For Sb (R-3m), which biaxial strain in the (0001) plane gives a density of 6.255 g/cm³? Within 0.008 g/cm³ is close enough. Calculations with PET-OMat-S in UPET will tell. Runs are only possible at 0, +1.2, +2.4 and +3.6 %.

The first run is at 0 %. It gives 6.311 g/cm³.

The current value is too high. It is known that stretching a crystal usually lowers its density. This points towards +1.2 %, which gives 6.258 g/cm³.

This meets the target of 6.255 g/cm³. We stop here.